This search finds the biaxial strain in the (001) plane that brings the volume per atom of NbH (I4/mmm) to 9.922 Å³, with a tolerance of 0.020 Å³. All runs were done with r2SCAN in VASP. Keep in mind that the calculations are available at -1.5, -0.75, 0, +0.75 and +1.5 % and at no other settings.

We start at 0 %. This gives 10.062 Å³.

At this point the result is too high. It is known that stretching a crystal usually gives it more volume. Following that, the next run uses -1.5 %, and the value there is 9.920 Å³.

That meets the target within the tolerance, which ends the search after two runs.

Exactly 9.922 Å³ corresponds, by interpolation between the runs, to about -1.479 %.